**Band gap as a selection criterion for crystals of space group Cm**

The aim is to identify which of 12 crystals of space group Cm has a band gap of 0.20 eV, within 0.05 eV. The band gap is calculated for one candidate at a time, using TPSS in VASP. The atomic positions and cell parameters were fixed at the result of a preceding relaxation with PBEsol.

The table below gives the known mean atomic mass of every candidate.

```
candidate      mean atomic mass (u)
Ga3InSbAs3                     83.8
Cd3SeS2                        80.1
Al2GaInSb4                     90.7
La4B2N3O2                      59.2
Au4Pb2SbAs2P                  150.5
B3PN2                          15.2
Al4GaInSb2As4                  69.6
WMoAs2P2                       81.9
Sn2Sb2Se5                      97.3
Sc4InBN6                       32.5
Ge3SnTe4                      105.9
Ge3PbSe4                       92.6
```

Earlier results for crystals of space group Cm show that those with a higher mean atomic mass mostly have a smaller band gap. This relation is used to guide the choice of candidates. The first calculation is carried out for Au4Pb2SbAs2P and yields a band gap of 0.00 eV. The value lies below the target. The search therefore moves to Ge3SnTe4, whose mean atomic mass of 105.9 u is lower, and obtains 0.23 eV. This crystal is therefore the one sought, and the search ends after two runs.